### Searching crystals with the cubic perovskite structure for a desired minimum direct gap

Using HSE06 in the unnamed code, we went through 8 crystals with the cubic perovskite structure one candidate at a time, looking for one with a minimum direct gap of 3.251 eV, within 0.100 eV. Before the calculations reported here, each structure was relaxed with PBEsol. The mean atomic mass is already known for every candidate and is listed below.

```
candidate,mean atomic mass (u)
CaTiO3,27
RbGeI3,108
CsSnI3,126
SrTiO3,37
NaGeI3,95
CsPbI3,144
BaSnO3,61
RbMgF3,33
```

In earlier results for crystals with the cubic perovskite structure, candidates with a higher mean atomic mass mostly had a smaller minimum direct gap, so we let the mean atomic mass steer the search. The search starts with CsSnI3, which gives 0.337 eV. The result falls short of the target, which points to a lower mean atomic mass. We therefore take NaGeI3 (95 u) and obtain 0.341 eV. This is too low, so we turn to a crystal with a lower mean atomic mass: BaSnO3, whose mean atomic mass is 61 u. It gives 3.042 eV. Since the value is too low, the next candidate should have a lower mean atomic mass. We chose SrTiO3, with 37 u, and found 3.716 eV. At this point the search ends without a match. Going by the results so far and the rule that guided the search, the crystal we are looking for should have a mean atomic mass between 37 u and 61 u, yet none of the untried candidates falls in that range. The closest we came was BaSnO3, with 3.042 eV.